The task is to find, among 13 crystals that contain nitrogen, a crystal with an elastic constant C12 of 86.6 GPa, to within 7.0 GPa, calculating one candidate at a time with PBEsol in the unnamed plane-wave code.

Here is the volume per atom for each candidate, taken from earlier calculations:

```
candidate	volume per atom (Å³)
YSc2AlN4 (I4/mmm)	11.4
V2AlN (P6_3/mmc)	11.4
Nb4MoCN4 (P3m1)	10.6
Zr2TiNbN4 (P4/mmm)	10.9
LaN (rock salt)	18.1
Sc3AgN (Pm-3m)	16.8
Ti2TaC2N (P-3m1)	10.1
ThNCl (P4/nmm)	18.8
Ti3N (P6_322)	13.5
TaN (NiAs type)	10.4
Hf3SiN4 (Pm-3m)	11.3
HfMoN2 (P312)	10.7
HfTi2NbN4 (P4/mmm)	10.2
```

What guides the choice is a trend in earlier results for crystals that contain nitrogen: where the volume per atom is larger, the elastic constant C12 is mostly lower. The first calculation is for ThNCl, and the result is 61.1 GPa. We're below the target, so we pick LaN, whose volume per atom of 18.1 Å³ is smaller. That gives 84.1 GPa. So the search stops here, since this crystal is the one we were after, found after two runs.